# Locating a chosen Young's modulus within crystals that contain copper

I looked for a crystal among 11 crystals that contain copper with a Young's modulus of 38 GPa, within 4 GPa, calculating the Young's modulus for one candidate at a time with SevenNet-0 in SevenNet.

For reference, the candidates and their volume per atom, known from earlier calculations, are:

```
candidate,volume per atom (Å³)
CoCuAu2 (C2/m),15.21
Ca3CdCu2O6 (P2/m),12.91
CoNiCuRh (C2),12.10
CuAg2Sn (P3m1),18.72
Fe8Ni3Cu (P-3m1),11.62
Sc2AlCu3O6 (C2/m),12.10
CuAgPdSn (Pm),16.74
Mn3Zn4Cu (Im-3m),13.68
Th8CdCu3 (P422),26.69
MgCu3O4 (P3m1),11.79
ScGaCu2O4 (P-3m1),12.24
```

For crystals that contain copper, earlier calculations show that the Young's modulus mostly falls as the volume per atom rises: a larger volume per atom usually comes with a lower Young's modulus. This guided my choice. Starting with Ca3CdCu2O6, I obtain 122 GPa. Because this is too high, I picked CuAg2Sn next, with a larger volume per atom (18.72 Å³). The calculation yields 36 GPa. The search therefore ends here, with this crystal as the one sought.